The search covers 13 crystals of space group P1. The goal is a band gap within 0.20 eV of 3.83 eV, computed with PBE+D3(BJ) in VASP 6.6.1 for one candidate after another. The mean atomic mass of each candidate is known in advance and given below.

\begin{tabular}{lr}
\hline
candidate & mean atomic mass (u) \\
\hline
H22CO11 & 6 \\
Si8GeSb3S2 & 52 \\
H16CO7 & 6 \\
H23C2NO10 & 6 \\
Sn8Se7 & 100 \\
Sn5Se6S4 & 80 \\
H14C4N10Cl2O & 9 \\
Al32Cu & 28 \\
H4CO & 5 \\
H3OF & 8 \\
MoSe2 & 85 \\
H15C2N3 & 4 \\
WBrCl3O & 64 \\
\hline
\end{tabular}

Earlier calculations on crystals of space group P1 show mean atomic masses and band gaps mostly moving in opposite directions: a higher mean atomic mass tends to come with a smaller band gap. The search relies on this. The first calculation, for Sn5Se6S4, gives a band gap of 0.85 eV. To raise the value, the next choice has a lower mean atomic mass: Al32Cu, with 28 u, giving 0.00 eV. Contrary to what its mean atomic mass suggests, the value for Al32Cu moved away from the target. Factors other than the mean atomic mass matter, and the search goes on. To raise the value, the next choice has a lower mean atomic mass: H15C2N3, with 4 u, giving 3.91 eV. This is the crystal the search was looking for. It took three runs.